The aim here is to find the biaxial strain in the (10-10) plane at which the mean nearest-neighbour distance of SiC (P6_3mc) reaches 1.883 Å, within 0.001 Å. The calculations use PBEsol in GPAW 26.7.0. Calculations were possible only at -1, -0.5, 0, +0.5 and +1 %.

The search begins at 0 %, with a result of 1.888 Å.

The value so far is too high. Since stretching a crystal usually moves its atoms apart, the next setting should lie on the side that corrects this, so we try −0.5 %, which gives 1.882 Å.

That is close enough to the target of 1.883 Å, and the search stops after two runs.

From interpolation between the runs, exactly 1.883 Å corresponds to roughly −0.417 %.